Al5As3P2 (R3m): solving for the biaxial strain in the (0001) plane that yields a given volume per atom

We want to find the biaxial strain in the (0001) plane at which Al5As3P2 (R3m) has a volume per atom of 22.111 Å³, give or take 0.030 Å³. The runs use PET-OMat-S in UPET. Only the following settings are available for runs: -1, -0.5, 0, +0.5 and +1 %.

We start at 0 % and get 22.436 Å³. Running -1 % next gives 22.095 Å³. This setting was chosen because the value was too high and stretching a crystal usually gives it more volume.

That is close enough to 22.111 Å³, and the search ends after two runs. For exactly 22.111 Å³, interpolation between the runs gives a setting of roughly -0.953 %.